# Search for a target minimum direct gap among crystals of three elements

Aim: find which of 11 crystals of three elements reaches a minimum direct gap of 1.893 eV, give or take 0.100 eV. Method PBE, program SIESTA, one crystal at a time.

The formation energy of every candidate is known from earlier calculations. I list them here.

```json
[
  {"candidate": "Hf3Si3N8", "structure": "R-3m", "formation energy (eV/atom)": -1.2101},
  {"candidate": "Zr3Hf2O10", "structure": "R-3m", "formation energy (eV/atom)": -3.4575},
  {"candidate": "SnSiO4", "structure": "C222_1", "formation energy (eV/atom)": -1.8547},
  {"candidate": "NbVO5", "structure": "Pmn2_1", "formation energy (eV/atom)": -2.5031},
  {"candidate": "HfNF", "structure": "half-Heusler", "formation energy (eV/atom)": -2.5655},
  {"candidate": "Al4SbP3", "structure": "R3m", "formation energy (eV/atom)": -0.4704},
  {"candidate": "Sc7InN8", "structure": "P2/m", "formation energy (eV/atom)": -1.8879},
  {"candidate": "CsInCl2", "structure": "Cmcm", "formation energy (eV/atom)": -1.6380},
  {"candidate": "K2SnCl6", "structure": "P4/mnc", "formation energy (eV/atom)": -1.7185},
  {"candidate": "YTaO4", "structure": "P2_1", "formation energy (eV/atom)": -3.2362},
  {"candidate": "SnSiO4", "structure": "Pmn2_1", "formation energy (eV/atom)": -1.8766}
]
```

For crystals of three elements, earlier results suggest that the minimum direct gap is mostly smaller where the formation energy is higher. I pick candidates on that basis.

First candidate: SnSiO4 (C222_1). Its minimum direct gap comes out as 2.946 eV. Above target, so I go to Hf3Si3N8, with a higher formation energy of -1.2101 eV/atom, and get 1.837 eV. It matches 1.893 eV within the tolerance, so this is the crystal I wanted.